### Screening crystals that contain manganese by maximum zone-centre phonon frequency without LO shift

Among 10 crystals that contain manganese, I look for one with a maximum zone-centre phonon frequency without LO shift of 798 cm⁻¹, allowing 20 cm⁻¹ either way. Each candidate is calculated separately with PET-OMat-S in UPET 0.3.1.

For each candidate, the volume per atom is known from earlier calculations and is given here.

| candidate | structure | volume per atom (Å³) |
|---|---|---|
| Ta2NbMnO8 | Imm2 | 12.23 |
| MnFe2Ni12Pd | R-3m | 11.34 |
| Sr2HfMnO6 | P4/mmm | 13.06 |
| MnCuSb | half-Heusler | 18.97 |
| MnCrB8 | P2/m | 7.27 |
| MnGaCuPt | F-43m | 14.13 |
| Mn4SiGe3 | R3 | 13.17 |
| Mn4Ga5Ni | P4/mmm | 13.21 |
| NbMnFe4 | P-6m2 | 12.40 |
| Mn2ZnAg | P4/mmm | 15.12 |

Among crystals that contain manganese, a larger volume per atom mostly goes with a lower maximum zone-centre phonon frequency without LO shift, as earlier results show. This tells me which candidate to try.

First I calculate Sr2HfMnO6, which gives 700 cm⁻¹. To bring the value up, I go to a crystal with a smaller volume per atom: Ta2NbMnO8 (12.23 Å³). It gives 791 cm⁻¹. So this is the crystal the search was after, and I stop here.